# Tuning the volume per atom of Ba2HfTiO6 (Pmm2) by biaxial strain in the (001) plane

Calculations with r2SCAN in the unnamed plane-wave code were used to locate the biaxial strain in the (001) plane at which the volume per atom of Ba2HfTiO6 (Pmm2) came to 13.963 Å³, within 0.020 Å³. Only the settings 0, +0.8, +1.6 and +2.4 % were available for the calculations.

A first calculation was performed at 0 % and yielded 13.826 Å³.

The value obtained so far was too low. Since stretching a crystal usually gives it more volume, the search moved to +0.8 %, which gave 13.970 Å³. The target of 13.963 Å³ was thus met within the tolerance, and no further runs were made.